We determine the uniaxial strain along z at which the volume per atom of HfS2 (CdI2 type) reaches 21.64 Å³ to within 0.04 Å³, using PBE+D3(BJ) calculations in the unnamed plane-wave code. The settings considered here are limited to -3, -2.5, -2, -1.5, -1, -0.5, 0, +1.5, +2 and +3 %.

The search begins at +1.5 %, where the value is 21.97 Å³.

The result to date is too high. It is established that stretching a crystal usually gives it more volume, so the search continues with -0.5 %, for which a value of 21.54 Å³ is obtained.

A linear estimate based on the last two runs places the target near -0.03 %. The closest setting available is 0 %, which yields 21.65 Å³.

The target is reproduced within the tolerance, and the search terminates at this point.